## Strain along [100] under uniaxial stress required for a target transverse strain in Bi2TeS2 (R-3m)

The aim was a transverse strain of -0.54 % for Bi2TeS2 (R-3m), with a tolerance of 0.05 %, reached by varying the strain along [100] under uniaxial stress. All runs were done in the unnamed code at the r2SCAN+D3(BJ) level. Runs were available for -1.5, -0.75, +0.75 and +1.5 %, and only for these.

The search began at -1.5 %, which gave 0.53 %. The value so far was too high. Because a crystal that is stretched in one direction usually shrinks across it, the next run used +0.75 %, which gave -0.26 %. A linear estimate from the last two runs put the target at about +1.55 %. The run was made at +1.5 %, the closest setting available, and gave -0.53 %. This was within the tolerance, and the search ended after three runs.

The table below lists each run described above, in chronological order.

```
strain (%)  transverse strain (%)
-1.5                         0.53
0.75                        -0.26
1.5                         -0.53
```